Using SIESTA 5.4.2 and LDA, we search for the biaxial strain in the (0001) plane at which GaIn3Se2S2 (P3m1) reaches a minimum direct gap of 0.960 eV within 0.030 eV. The crystal structures used here had previously been relaxed with PBE+D3(BJ). Calculations are available only at the following settings: -3.6, -2.4, -1.2 and 0 %.

The first run, at 0 %, gives 0.494 eV. Since the opening run sat at an end of the available settings and fell short of the target, the search can move in one direction only. The next candidate is −2.4 %, which yields 0.957 eV. With this result inside the tolerance, the search ends after two runs.